This search concerns SiGeSn2O8 (Cmmm) and its band gap. The target is 0.89 eV, with a tolerance of 0.02 eV. The setting to vary is the biaxial strain in the (001) plane, and the runs use PBEsol in GPAW. All structures had already been relaxed with PBE. This is a different method from the one used for the values. The available settings are limited to 0, +1.5, +3 and +4.5 %.

The search starts at 0 %. The result is 1.04 eV.

With the starting setting at the edge of what is available and its result above the target, the search can only proceed in one direction. It moves to +1.5 %, where the calculation returns 0.89 eV. The result lies within the tolerance. The search took two runs in total.